Among 11 crystals that contain arsenic, we search for an estimated Vickers hardness of 6.00 GPa, with a tolerance of 0.20 GPa. The estimated Vickers hardness is calculated for one candidate after another, with PET-OMAD-S in UPET 0.3.1.

Below is the mean nearest-neighbour distance of each candidate. These numbers are from earlier calculations.

```
candidate    structure  mean nearest-neighbour distance (Å)
AlGa2AsPN       C222_1                                 2.11
Al3In2As5          R3m                                 2.49
AlIn5Sb4As2         Cm                                 2.66
AlIn2As2P        I-4m2                                 2.51
Ga4SbAs2P        I-42m                                 2.42
GaBAs2             R3m                                 2.17
AlGa4As3P2          Cm                                 2.39
Al3GaAs3P          R3m                                 2.42
Al2In6Sb7As         Cm                                 2.68
In4SbAs3         I-42m                                 2.66
Ga3InSb3As        P3m1                                 2.60
```

Among crystals that contain arsenic, a larger mean nearest-neighbour distance mostly goes with a lower estimated Vickers hardness. This is known from earlier results. It guided my choice.

The first candidate is Al3GaAs3P. Its estimated Vickers hardness comes out as 5.62 GPa. That value is too low. We move to a smaller mean nearest-neighbour distance and take GaBAs2, whose mean nearest-neighbour distance is 2.17 Å. The result is 8.07 GPa. A linear estimate from the last two results gives a mean nearest-neighbour distance of about 2.38 Å. AlGa4As3P2 is the closest of the remaining candidates, with 2.39 Å. It gives 5.97 GPa. This result is within the tolerance, so the search is over. This is the crystal we wanted.